# Which of the crystals that contain gallium has the wanted band gap

The task is to find, among 12 crystals that contain gallium, a crystal with a band gap of 0.9 eV, to within 0.1 eV. Each candidate is calculated separately with PBEsol in VASP. The mean nearest-neighbour distance of each candidate has been calculated before. These results are collected below.

```
candidate,structure,mean nearest-neighbour distance (Å)
MgGaSe2I,P2/m,2.6152
Al3GaB2N6,P3m1,1.7271
Ga5InAs6,Pmm2,2.4653
Ga5Sb4As,Cm,2.5716
Ga7As3P4,R3m,2.3797
Hf6Ga2Fe,P-62m,2.7088
GaBAsN,R3m,1.7934
Al6GaAs6N,Cm,2.2955
AlGa2InP4,P-4m2,2.3874
Ga4As3P,Pc,2.4014
Ga3AsP2,P-3m1,2.5449
Ga3InB2P6,C2,2.1210
```

In earlier results for crystals that contain gallium, crystals with a larger mean nearest-neighbour distance mostly show a smaller band gap. The choice of candidate follows this trend.

We begin with Ga5Sb4As. Its band gap comes out as 0.0 eV. The result falls short of the target. So we look for a smaller mean nearest-neighbour distance and take Al6GaAs6N, with 2.2955 Å. Its result is 0.6 eV. The last two results define a straight line. It reaches the target at a mean nearest-neighbour distance of roughly 2.1574 Å, so we take Ga3InB2P6, with 2.1210 Å. The result is 0.9 eV. That is close enough to 0.9 eV, and the search ends with this crystal.